Target: a mean nearest-neighbour distance of 2.7227 Å (within 0.0020 Å) for Mg2Si (antifluorite). The biaxial strain in the (001) plane is varied and each setting is calculated with r2SCAN in GPAW. The answer is limited to the computed settings, which are -2.25, -1.5, -0.75 and 0 %.

The first run, at 0 %, gives 2.7445 Å. The current result is too high, and stretching a crystal usually moves its atoms apart. The search therefore moves to −0.75 %. This gives 2.7334 Å. A straight line through the last two runs reaches the target at about −1.47 %. The nearest available setting, −1.5 %, gives 2.7224 Å. With this run the target of 2.7227 Å is reached within the tolerance, after three runs in all.

All runs described above are listed below in the order in which they were made.

```
strain (%)  mean nearest-neighbour distance (Å)
0                                        2.7445
−0.75                                    2.7334
−1.5                                     2.7224
```